We want a crystal with a surface energy of 0.596 J/m², within 0.040 J/m², from a list of 9 films that contain indium. Method: MACE-MPA-0+D3(BJ), program: MACE 0.3.16, one candidate per run.

From earlier calculations we already know the mean nearest-neighbour distance for every candidate. Here they are:

```
candidate           crystal structure    film  mean nearest-neighbour distance (Å)
Sc4InN5(100)                     C2/m   4.6 Å                                2.025
Ga2InSbAs2(11-20)                P3m1   4.3 Å                                2.505
InCuO2(11-20)                    R-3m   6.7 Å                                1.916
GaIn2As3(100)                   I-4m2   8.4 Å                                2.556
GaInO3(0001)                      R-3  18.8 Å                                1.995
In5SbAs2P2(100)                 I-4m2   8.6 Å                                2.595
InS(010)                         Pnnm  21.3 Å                                2.551
Al2InP2N(11-20)                  P3m1   5.6 Å                                2.156
Al2Ga2InSb5(11-20)                R3m   4.5 Å                                2.656
```

For films that contain indium, past results show mean nearest-neighbour distance and surface energy mostly moving in opposite directions: a larger mean nearest-neighbour distance, a lower surface energy. That steers the search.

Starting with Sc4InN5(100): 3.301 J/m². Too high, so we chose Al2Ga2InSb5(11-20), with a larger mean nearest-neighbour distance of 2.656 Å. It gives 0.583 J/m². That settles it: this is the crystal we were looking for.